Searching over the biaxial strain in the (001) plane to reach a target volume per atom for Li2PtF6 (P4_2/mnm)

The task was to find the biaxial strain in the (001) plane that brought the volume per atom of Li2PtF6 (P4_2/mnm) to 11.413 Å³, within 0.020 Å³. Each run was a PBEsol calculation done in VASP. We restricted ourselves to 0, +1, +2 and +3 %, because no calculations could be carried out at any other setting.

We began with a run at 0 %, which gave 10.945 Å³. We were too low at this stage. Since stretching a crystal usually gives it more volume, we moved to +2 %, on the side that should correct this. That run gave 11.259 Å³.

We drew a straight line through the last two results. It crossed the target at about +3.0 %, so we ran the nearest available setting, +3 %, and got 11.422 Å³. This was within the tolerance, so the search stopped here.